At which strain along [11-20] under uniaxial stress does the mean nearest-neighbour distance of SiGe2Sn (P3m1) come to 2.4577 Å, within 0.0006 Å? We answer this with LDA runs in GPAW. The only settings we can calculate are -3, -1.5, 0, +1.5 and +3 %.

We start at 0 % and get 2.4541 Å.

The value so far is too low. Since stretching a crystal usually moves its atoms apart, the next run moves to +1.5 %, which gives 2.4559 Å.

A straight line through the last two runs reaches the target at about +3.0 %. The nearest available setting is +3 %, and it gives 2.4574 Å.

This is within the tolerance, so the search stops here.